### Tuning the band gap of MoO3 (Pnma) through the biaxial strain in the (010) plane

The aim of this part of the work was to locate the biaxial strain in the (010) plane for which the band gap of MoO3 (Pnma) equals 3.353 eV within a tolerance of 0.020 eV. The calculations were carried out with HSE06 in VASP 6.6.1. The geometries underlying these results were relaxed with r2SCAN+rVV10 in a preceding step. Since runs are possible only at 0, +0.8, +1.6 and +2.4 %, the answer is restricted to these values.

The search started from 0 %, which gives a value of 3.213 eV. With the first run at the edge of the range giving too low a value, the search could continue in one direction only, and the run at +0.8 % then gave 3.365 eV. The result is thus within the tolerance, and the search concluded after two runs in total. An interpolation between the calculated points places the exact value of 3.353 eV at approximately +0.737 %.